The aim is to find the pressure at which LaCuO2 (R-3m) has a mean nearest-neighbour distance of 1.98 Å, within 0.01 Å. The mean nearest-neighbour distance is calculated with PBE+U in SIESTA. Calculations are available only at 0, 4, 8 and 16 GPa.

The search begins at 0 GPa, with a result of 2.00 Å.

It is known that pressure usually brings the atoms closer together. With the value so far too high, the search moves to 4 GPa, which yields 1.98 Å.

This run is within the tolerance, and the search concludes after two runs.